Selecting among films with (0001) faces a crystal with a chosen ionisation energy

Here we search 9 films with (0001) faces for one with an ionisation energy of 8.37 eV, accepting a deviation of 0.20 eV. The calculations, made one candidate at a time, use PBE in Quantum ESPRESSO. These calculations start from crystal structures that had been relaxed with PBEsol.

Earlier calculations have already given the band gap of every candidate. These values are collected in the following table.

```
candidate,crystal structure,film,band gap (eV)
ScGa3O6(0001),–,"9 Å, Sc at the surface",2.454
CO2(0001),P3_221,6.1 Å,5.074
GeO2(0001),P3_221,9.5 Å,3.340
Ge(0001),P6_3/mmc,"13.1 Å, H-capped",0.242
Si2SeO3(0001),–,"7 Å, Se at the surface",2.408
YGa3O6(0001),–,"9 Å, Y at the surface",1.323
SiO2(0001),P3_221,5.4 Å,3.486
Y2Al8O15(0001),–,"11 Å, Y at the surface",0.533
In2O3(0001),–,"10 Å, In at the surface",1.512
```

For films with (0001) faces, earlier results suggest a simple rule: where the band gap is larger, the ionisation energy is mostly higher as well. We let this rule guide the search.

1. To begin with, we calculate Y2Al8O15(0001) and find an ionisation energy of 1.71 eV.
2. We are below the target, so we look for a larger band gap. The choice falls on CO2(0001), with 5.074 eV, which gives 9.19 eV.
3. Because this is too high, the next run is for SiO2(0001), a crystal with a smaller band gap (3.486 eV). It yields 8.26 eV.

This crystal meets the target within the tolerance, which concludes the search.